**Finding the biaxial strain in the (001) plane that gives GeBr4 (P-43m) a wanted minimum direct gap**

Calculations with HSE06@PBE in GPAW are used to determine the biaxial strain in the (001) plane at which the minimum direct gap of GeBr4 (P-43m) comes to 3.624 eV, within a tolerance of 0.009 eV. It should be kept in mind that the geometries come from a prior relaxation with r2SCAN+D3(BJ). The calculations, however, can only be carried out at 0, +1.5, +3 and +4.5 %, and at no other settings.

The first run, at 0 %, gives 3.569 eV. An extreme setting was used for the first run, and the value it produced is too low. This leaves settings on one side only, and the natural next step is +1.5 %. That run gives 3.629 eV. With this result inside the tolerance, the search stops, having taken two runs in total.